# Finding the pressure that gives ZnO (wurtzite) a chosen mean nearest-neighbour distance

This section looks for the pressure at which ZnO (wurtzite) has a mean nearest-neighbour distance of 1.9828 Å. A deviation of 0.0020 Å is allowed. The calculations use PBE in CP2K. The calculations can only be done at 0, 2.5, 5 and 7.5 GPa.

The search begins at 7.5 GPa. Here the result is 1.9716 Å.

So far the result is too low. Since pressure usually brings the atoms closer together, the next setting should be 5 GPa. The run with 5 GPa gives 1.9822 Å.

This result is within the tolerance of the target. The search ends here.